To identify which of 9 crystals of space group Fd-3m has a formation energy of -1.92 eV/atom within 0.10 eV/atom, we calculate the candidates one at a time with r2SCAN in VASP. For each candidate, the mean nearest-neighbour distance is known from earlier calculations and appears in the table below.

\begin{tabular}{lr}
\hline
candidate & mean nearest-neighbour distance (Å) \\
\hline
Hf2Sb2O7 & 2.123 \\
Si3Sb4 & 2.655 \\
Si2Sb2O7 & 1.907 \\
MgHgTe2 & 3.003 \\
GaInAs2 & 2.718 \\
Pb2Sb2O7 & 2.102 \\
Li2BrCl & 2.620 \\
Ti2Sb2O7 & 2.031 \\
Y2Ti2O7 & 2.022 \\
\hline
\end{tabular}

Among crystals of space group Fd-3m, a larger mean nearest-neighbour distance mostly goes with a higher formation energy in earlier results. We use this trend to choose the next candidate. For MgHgTe2, the first candidate, we obtain a formation energy of -0.44 eV/atom. Being above the target, this points to a crystal with a smaller mean nearest-neighbour distance, and Li2BrCl, at 2.620 Å, yields -1.96 eV/atom. The result identifies this crystal as the one sought.